For IrSn (NiAs type), the strain along [1-100] under uniaxial stress that gives a volume per atom of 20.02 Å³, within 0.01 Å³, is sought with PBE calculations in VASP. Available settings for runs: 0, +1.5, +3 and +4.5 %, and none in between.

Starting at +4.5 % gives 20.12 Å³. Because stretching a crystal usually gives it more volume, a value that is too high points to +3 %. That setting gives 20.08 Å³. Right direction, too short a step. The next run, at +1.5 %, gives 20.02 Å³. That meets the target of 20.02 Å³ within tolerance. The search stops here, after three runs.

Every run described, listed in order:

```
strain (%)  volume per atom (Å³)
4.5                        20.12
3                          20.08
1.5                        20.02
```